The aim is to find, among 14 crystals of space group P4/mmm, one with a maximum zone-centre phonon frequency without LO shift of 1433.1 cm⁻¹ within 30.0 cm⁻¹. Candidates are calculated one at a time with PET-MAD-S 1.6 in UPET. The mean atomic mass is already known for each candidate and is listed below.

```
candidate  mean atomic mass (u)
Cu4BN2Cl                  41.06
NbMoN2                    54.22
NbInPb2O6                 71.81
TiAl6W                    49.20
CuPt2W                   159.39
BaSrF4                    50.16
Rb5ICl4                   69.60
AlPbS2F                   63.46
YSc2As3                   67.26
TiRu2W                   108.46
TaNbGe2                  104.78
CsSnBrCl2                 80.48
NbAlRu2                   80.51
Na2SnPbI6                113.33
```

For crystals of space group P4/mmm, previous results indicate that the maximum zone-centre phonon frequency without LO shift is mostly lower where the mean atomic mass is higher. Candidates are chosen accordingly.

The calculation for TaNbGe2, the first candidate, gives a maximum zone-centre phonon frequency without LO shift of 262.1 cm⁻¹. As the value is below the target, TiAl6W is tried next, having a lower mean atomic mass (49.20 u). It yields 381.8 cm⁻¹. The result falls short of the target, so the search turns to a lower mean atomic mass. With Cu4BN2Cl, whose mean atomic mass is 41.06 u, the value is 1444.5 cm⁻¹. This crystal fulfils the requirement. No further candidates are examined.